A search over the share of S replaced by Se for a wanted band gap of Cu2HgSiS4 (I-42m)

The question here is which share of S replaced by Se gives Cu2HgSiS4 (I-42m) a band gap of 0.38 eV, to within 0.01 eV. Calculations with PBEsol, run in the unnamed plane-wave code, are used to answer it. We can perform runs at 0, 25, 50 and 100 %, but at no other settings.

We begin at 100 %, which yields 0.00 eV.

The starting setting was the most extreme one available, and the value it produced was too low. It follows that the answer must lie among the settings on one side only. The next step therefore takes 25 %, with the result 0.38 eV. The deviation from the target is now within the tolerance. The search therefore ends after two runs.